One at a time, 13 crystals that contain mercury are calculated with PBE in VASP until one has a maximum zone-centre phonon frequency without LO shift of 609.9 cm⁻¹, within 20.0 cm⁻¹. Earlier calculations give the volume per atom of each candidate, as listed below.

\begin{tabular}{lrr}
\hline
candidate & structure & volume per atom (Å³) \\
\hline
MgZn2HgSe4 & Pmm2 & 26.072 \\
Cd2HgTe2S & P3m1 & 32.891 \\
CdHg2 & P6/mmm & 26.238 \\
Be3HgSeS3 & P3m1 & 17.730 \\
CsHgIBr2 & P4/mmm & 39.474 \\
MgHgSe2 & P3m1 & 28.836 \\
HgSnPN & P3m1 & 21.897 \\
Cd3HgSe2S2 & Cm & 28.155 \\
SrHgPCl & Pmm2 & 29.454 \\
HgCdTe2 & Pmn2\_1 & 36.626 \\
Hg3SeS2 & P-3m1 & 22.607 \\
ZnHg2Te3 & C2 & 31.784 \\
MgCd2HgS4 & Amm2 & 25.515 \\
\hline
\end{tabular}

Earlier results for crystals that contain mercury show that those with a larger volume per atom mostly have a lower maximum zone-centre phonon frequency without LO shift. This guides the choice here, though the rule is drawn from crystals that contain mercury only.

First candidate: HgCdTe2. It gives 138.4 cm⁻¹. Too low. The next candidate should have a smaller volume per atom, so Be3HgSeS3 (17.730 Å³) is tried. It gives 602.3 cm⁻¹. This is the crystal in question, and the search ends.